Using VASP 6.6.1 with PBEsol, we search for the share of Te replaced by S at which ZnTe (zinc blende) reaches a mean nearest-neighbour distance of 2.3829 Å, within 0.0200 Å. Calculations are available only at the following settings: 0, 25, 50, 75 and 100 %.

Our starting point is 100 %, which gives 2.3202 Å.
Since the first run already sat at one end of the range of settings and its value was too low, the remaining candidates all lie on one side of it. Of these, 50 % comes next, and it gives 2.4280 Å.
From a straight line through the two most recent results, the target lies at about 71 %. So the next run is at 75 %, the nearest available setting. It gives 2.3785 Å.
So the answer is 75 %, where the value is 2.3785 Å. The search needed three runs.